# Finding the strain along [110] under uniaxial stress that gives ZnS (zinc blende) the wanted band gap

The task is to find the strain along [110] under uniaxial stress at which the band gap of ZnS (zinc blende) reaches 3.594 eV, within 0.009 eV. We answer this with GLLB-SC calculations in GPAW. We did not relax the structures with the same method. They had already been relaxed with r2SCAN. Calculations are limited to this set: 0, +1, +2 and +3 %.

Starting at 0 %, we obtain 3.653 eV. The first run used the setting at one end of the range, and its result was already too high. That leaves only the settings on one side, so the next run uses +2 %, which gives 3.534 eV. The linear estimate from the last two runs is about +1.0 %. At +1 %, the nearest available setting, we get 3.594 eV. That falls within the tolerance, so the search is finished.